A search of crystals that contain antimony for a prescribed effective hole mass

Calculations with PBE+D3(BJ) in CP2K are made, one candidate after another, to find which of 13 crystals that contain antimony reaches an effective hole mass of 2.158 mₑ within 0.040 mₑ.

Previous calculations have established the minimum direct gap of all candidates. The values are collected in the table that follows.

| candidate | structure | minimum direct gap (eV) |
|---|---|---|
| InAlSb2 | P-4m2 | 0.51 |
| Al4Sb3As | Amm2 | 0.51 |
| Al5Sb3AsP | R3m | 0.36 |
| LiSbO2 | R-3m | 1.10 |
| Na3SbO4 | I-43m | 2.41 |
| Al3Ga3SbAs5 | Cm | 0.53 |
| Sb6Te6Se2S | Cm | 0.33 |
| Na3Sb | P6_3/mmc | 0.39 |
| TlSbO2 | P4mm | 1.56 |
| Sb2Se3 | Pnma | 0.80 |
| Ca4Sb2O | I4/mmm | 1.11 |
| Al5Sb3As2 | I-4m2 | 0.91 |
| Sb2SeSI2 | P2_1/m | 1.39 |

The selection is guided by a trend found earlier for crystals that contain antimony: those with a larger minimum direct gap tend to have a larger effective hole mass. The search begins with InAlSb2. Its effective hole mass is calculated to be 0.083 mₑ. Being too low, this result points to a crystal with a larger minimum direct gap. The choice falls on Na3SbO4 (2.41 eV), which yields 2.148 mₑ. This value agrees with the target of 2.158 mₑ within the tolerance, so this crystal is the one sought.